What biaxial strain in the (001) plane gives SiO2 (rutile) a volume per atom of 7.54 Å³, within 0.02 Å³? BKS calculations in LAMMPS provide the answer. The choice is limited to -1.5, -0.75, 0, +0.75 and +1.5 %, since runs are possible only there.

The first result, at 0 %, is 7.62 Å³.

The value so far is too high. Since stretching a crystal usually gives it more volume, the next setting is −0.75 %, which gives 7.55 Å³. This is within the tolerance, so the search ends after two runs.